### Matching a wanted lattice parameter a within a set of crystals of the NiAs type

This search looks among 9 crystals of the NiAs type for one with a lattice parameter a of 4.3772 Å, within 0.0600 Å. Candidates are calculated one by one with WC in SIESTA 5.4.2.

For each candidate, the known mean atomic mass is shown in the table.

```
candidate,mean atomic mass (u)
SiC,20.05
SrO,51.81
SnPb,162.95
MoN,54.98
TaAs,127.94
MoP,63.46
GeTe,100.11
AuSn,157.84
NiTe,93.15
```

For crystals of the NiAs type, earlier results link the mean atomic mass and the lattice parameter a. A higher mean atomic mass mostly means a larger lattice parameter a. The choice of candidates follows this rule.

SrO is the first candidate. It gives 3.5211 Å. Since the value is too low, we move to a higher mean atomic mass. The candidate is TaAs (127.94 u), which gives 3.3621 Å. Against the rule of thumb, TaAs gives a value further from the target. The mean atomic mass does not tell the whole story. We continue. Since the value is too low, we move to a higher mean atomic mass. The candidate is SnPb (162.95 u), which gives 4.4983 Å. Joining the last two results by a straight line points to a mean atomic mass near 159.22 u. AuSn is nearest among those left, with 157.84 u, and gives 4.3557 Å. The result is close enough to the target of 4.3772 Å. This crystal is the answer, found after four runs.